Candidates from a set of 12 crystals that contain gallium are calculated one at a time with LDA in Quantum ESPRESSO, until one shows an electronic permittivity of 5.059 within 0.060. All crystal structures are relaxed beforehand with PBEsol.

For each candidate, the band gap is known from earlier calculations and appears in the table below.

```
candidate	band gap (eV)
GaAlN2 (P3m1)	2.895
ScGaInN3 (P3m1)	1.466
GaBN2 (R3m)	2.849
Ga3AlN4 (P-43m)	2.401
GaN (zinc blende)	1.786
ScAlGa2N4 (P-42m)	2.564
ScGaN2 (P3m1)	2.192
GaN (wurtzite)	1.956
GaBN2 (P3m1)	3.398
ScGaInN3 (Imm2)	1.096
YAlGaN3 (P3m1)	1.742
GaAl3N4 (Pm-3m)	1.703
```

Among crystals that contain gallium, a larger band gap mostly goes with a lower electronic permittivity in earlier results. We use this trend to choose the next candidate.

The search begins with ScGaInN3 (P3m1), which yields 9.551.

This is too high, so we turn to a crystal with a larger band gap: GaAlN2, with 2.895 eV, gives 5.097.

With this result, the search finds the crystal that matches the target of 5.059.